Search among crystals that contain zinc for a target band gap

Which of 12 crystals that contain zinc has a band gap of 0.81 eV, within 0.07 eV? Band gap is calculated for one candidate at a time with r2SCAN in the unnamed plane-wave code. Before the property calculations, each structure was relaxed with PBE. The candidates and their known mean atomic mass:

```
candidate          mean atomic mass (u)
ZnGaCuSb2 (Pmmm)                     88
MgZnCd2O4 (P3m1)                     47
ZnCuS2 (P3m1)                        48
Zn4CdGeO6 (Cm)                       45
MgZnAl3InO8 (Cm)                     30
ZnAlCuSb2 (Pmmm)                     80
K4ZnP2 (R-3m)                        41
Mg2Zn2Te3Se (R3m)                    80
LaZnNiSi (Cmmm)                      73
MnZnSe2 (R3m)                        70
ZnRuBiP (R3m)                       102
ZnCd2HgSe4 (Pc)                     101
```

Earlier results for crystals that contain zinc show that those with a higher mean atomic mass mostly have a smaller band gap. This guides the choice of candidates.

1. First calculated: ZnCd2HgSe4, with a band gap of 0.57 eV.
2. The value is too low. ZnGaCuSb2, whose mean atomic mass is lower at 88 u, is calculated next and gives 0.00 eV.
3. For ZnGaCuSb2, the deviation from the target increased despite the trend in mean atomic mass. The rule of thumb does not hold in every case. Since the value is below the target, MnZnSe2 is chosen for its lower mean atomic mass (70 u). Result: 0.81 eV.

With 0.81 eV, MnZnSe2 meets the target of 0.81 eV after three runs.